Target: volume per atom of HfTiO4 (I-4m2) equal to 12.59 Å³ (tolerance 0.01 Å³). Varied: biaxial strain in the (001) plane. Method: PBE, CP2K 2026.2. The permitted settings are -2.4, -1.6, -0.8 and 0 %. No other values can be requested.

Starting value: 12.79 Å³ at 0 %. The current value is too high. Since stretching a crystal usually gives it more volume, the next setting is -0.8 %, which gives 12.72 Å³. A straight line through the last two runs reaches the target at about -2.29 %. The nearest available setting is -2.4 %, which gives 12.60 Å³. This value meets the target within the tolerance, and the search is finished after three runs.